### Search for the pressure that gives Ge3Sn3As8 (R-3m) a target lattice parameter c

The question is at which pressure the lattice parameter c of Ge3Sn3As8 (R-3m) reaches 18.706 Å, within 0.010 Å. Calculations with r2SCAN in the unnamed plane-wave code answer it. Runs are possible only at the following settings: 0, 0.5, 1 and 2 GPa.

At 0 GPa, the first run gives 18.822 Å. Status: the value is too high. Known relation: pressure usually shortens the lattice parameters. Next setting: 0.5 GPa. Result: 18.763 Å. The last two results define a straight line. It meets the target near 0.98 GPa. The next run is at 1 GPa, the nearest available setting, and gives 18.708 Å. The target of 18.706 Å is met within the tolerance. The search stops here.